# Finding the thickness of a film with (0001) faces that gives GeO2 (P3_221) a chosen surface energy

The question here is at which thickness of a film with (0001) faces the surface energy of GeO2 (P3_221) comes to 0.81 J/m², to within 0.04 J/m². Calculations with r2SCAN in VASP are used to find it. Only the following settings can be computed: 5.7, 7.6, 9.5 and 11.4 Å.

At 5.7 Å, the first calculation yields 1.91 J/m². Too high at the first, end-of-range setting. That leaves settings on one side only. The next, 9.5 Å, gives 0.80 J/m². With this, the target of 0.81 J/m² is met within the tolerance, and we stop.